### Finding a crystal with a chosen formation energy among crystals that contain platinum

The task is to pick, from 13 crystals that contain platinum, a crystal whose formation energy is -0.84 eV/atom, give or take 0.03 eV/atom. Each candidate is calculated in turn with PBE, using the unnamed plane-wave code.

The following table gives one value per candidate: its volume per atom, as found in earlier calculations.

<table>
<tr><th>candidate</th><th>volume per atom (Å³)</th></tr>
<tr><td>MnCo2Pt (Pmm2)</td><td>12.78</td></tr>
<tr><td>Mn2Fe4CoPt (P4/mmm)</td><td>12.33</td></tr>
<tr><td>CuPt (R-3m)</td><td>14.00</td></tr>
<tr><td>Pt2SiGe (Pmc2_1)</td><td>16.16</td></tr>
<tr><td>Al3Ga3CoNiPt2 (Pm)</td><td>15.25</td></tr>
<tr><td>CoNi2Pt (C2/m)</td><td>12.30</td></tr>
<tr><td>Fe2CoPt (Amm2)</td><td>12.76</td></tr>
<tr><td>Al3NiPt (P3m1)</td><td>15.15</td></tr>
<tr><td>Ni3PtSi2Ge2 (Pm)</td><td>13.80</td></tr>
<tr><td>Co3NiPtSi5 (P4mm)</td><td>11.65</td></tr>
<tr><td>Mn2Fe2Co2PdPt (R3m)</td><td>13.39</td></tr>
<tr><td>HfPtSe2S2 (Imm2)</td><td>23.10</td></tr>
<tr><td>Fe2Ni9Pt (P-3m1)</td><td>11.53</td></tr>
</table>

Earlier results for crystals that contain platinum show that those with a larger volume per atom mostly have a lower formation energy. We can use this to guide our choice among the candidates.

1. Our first choice is Al3Ga3CoNiPt2, and the calculation gives -0.61 eV/atom.
2. Since the value exceeds the target, the next candidate should have a larger volume per atom. The calculation for Pt2SiGe, whose volume per atom is 16.16 Å³, gives -0.55 eV/atom.
3. Here the rule of thumb fails: Pt2SiGe takes us away from the target. The volume per atom is a useful guide, but not the only thing that counts. We go on to the next step. To bring the value down, a crystal with a larger volume per atom is needed. HfPtSe2S2, with a volume per atom of 23.10 Å³, gives -0.83 eV/atom.

This falls within the tolerance, so the search is complete after three runs, and this crystal is our answer.